To find the biaxial strain in the (100) plane at which MgScGaSnN4 (Pm) attains an electronic permittivity of 6.029, within 0.010, we performed a series of r2SCAN calculations with the unnamed plane-wave code. The structures entering the calculations were taken from an earlier relaxation with PBEsol. Since runs are possible only at 0, +1.2, +2.4 and +3.6 %, the answer is restricted to these values.

The search started from 0 %, which gives a value of 5.757. With the first run at the edge of the range giving too low a value, the search could continue in one direction only, and the run at +1.2 % then gave 5.820.

Although the change went the right way, it was too small, and the next calculation was therefore made further on, at +2.4 %. It yields 5.908. The straight line defined by the last two results crosses the target at approximately +4.0 %, so the next run was made at +3.6 %, the nearest available setting. It yields 6.025. The result is thus within the tolerance, and the search concluded after four runs in total.